**Tuning the lattice parameter c of BaZrAl2O6 (R32) by pressure**

Calculations with PBEsol, run in the unnamed code, were set up to find the pressure at which the lattice parameter c of BaZrAl2O6 (R32) reached 12.910 Å, give or take 0.009 Å. Only a fixed set of settings was available for the simulations: 0, 2, 4 and 6 GPa.

The initial run was made at 4 GPa and gave 12.962 Å. With the current value too high, the search drew on a basic fact: pressure usually shortens the lattice parameters. Following it, the next run was made at 6 GPa and gave 12.907 Å. The value was within the tolerance of the target, which ended the search after two runs. The runs, interpolated, placed exactly 12.910 Å near 5.89 GPa.